Selecting among crystals that contain germanium by their maximum zone-centre phonon frequency without LO shift

The question here is which of 9 crystals that contain germanium has a maximum zone-centre phonon frequency without LO shift of 830.5 cm⁻¹ to within 20.0 cm⁻¹. We calculate the maximum zone-centre phonon frequency without LO shift candidate by candidate with PBE, using the unnamed code.

Earlier calculations give the volume per atom for every candidate, as summarised in the following table.

\begin{tabular}{lr}
\hline
candidate & volume per atom (Å³) \\
\hline
SiGe2PbO8 (Pmmm) & 10.630 \\
ZrSi4Ge5 (I-4m2) & 23.353 \\
GeSn3C2 (I-4m2) & 20.334 \\
Cs2Ge2I3Cl3 (P-4m2) & 37.678 \\
Li6WGeS8 (P-42m) & 27.543 \\
TaAlGe2O6 (P4/mmm) & 11.745 \\
Ge2Sn3O10 (Cmmm) & 11.403 \\
Na4GeCS6 (Cm) & 24.432 \\
Ge3Pb (P-4m2) & 28.477 \\
\hline
\end{tabular}

Among crystals that contain germanium, a larger volume per atom has mostly gone together with a lower maximum zone-centre phonon frequency without LO shift in earlier results. This trend guides which candidate we try next. The first candidate is Li6WGeS8, with a maximum zone-centre phonon frequency without LO shift of 472.7 cm⁻¹. This is too low, so we turn to a crystal with a smaller volume per atom: TaAlGe2O6, whose volume per atom is 11.745 Å³. It gives 766.3 cm⁻¹. Since the value is too low, the next candidate should have a smaller volume per atom. We chose SiGe2PbO8, with 10.630 Å³, and found 829.4 cm⁻¹. This is close enough to 830.5 cm⁻¹ to satisfy the tolerance, and we take this crystal as the result.